The aim is to find the strain along [001] under uniaxial stress at which the density of states near the Fermi level of LaMnGe (P4/nmm) reaches 0.853 states/eV per atom, within 0.004 states/eV per atom. Calculations with PBEsol in the unnamed code are used to answer this. Runs can be carried out at -2, -1, 0, +1 and +2 %, and at no other settings.

At +1 %, the initial calculation yields 0.787 states/eV per atom. This is below the target, and a single run does not show in which direction to move, so a second run is made at +2 %. It gives 0.767 states/eV per atom. From a straight line through the latest two points, the target is expected at about -2.3 %. The next run therefore uses -2 %, the closest available setting, and yields 0.851 states/eV per atom. That value is acceptable, and the search is complete.